We seek the biaxial strain in the (001) plane that brings the strain normal to the plane of Zr5Hf2CN6 (Cm) to -1.60 %. The tolerance is 0.20 %. Calculations use PET-OMat-S in UPET. Calculations are available only at -2.4, -1.2, +1.2 and +2.4 %.

The search begins at -1.2 %, with a result of 0.92 %. The current result is too high. It is known that a crystal that is stretched in a plane usually gets thinner across it. The search therefore moves to +1.2 %, which gives -0.88 %. A linear estimate from the last two runs gives about +2.2 %. We run at +2.4 %, the closest setting, and obtain -1.67 %. The result lies within the tolerance. The search ends after three runs.

All runs described above are listed below in order.

```
strain (%)  normal strain (%)
-1.2                     0.92
1.2                     -0.88
2.4                     -1.67
```